To find the biaxial strain in the (001) plane that brings the volume per atom of AlP (zinc blende) to 21.804 Å³ (within 0.020 Å³), I ran a series of RPBE calculations with SIESTA 5.4.2. The settings available are 0, +0.75, +1.5 and +2.25 %. No other values can be run.

Starting at 0 %, the run gives 21.298 Å³. At this point the result is too low. The physics helps here: stretching a crystal usually gives it more volume. So +0.75 % is the sensible next step, and it returns 21.468 Å³. Drawing a straight line through the last two points puts the target near +2.23 %. The closest setting I can use is +2.25 %, and it gives 21.796 Å³. The run at +2.25 % gives 21.796 Å³, which meets the target of 21.804 Å³. In all, that was three runs.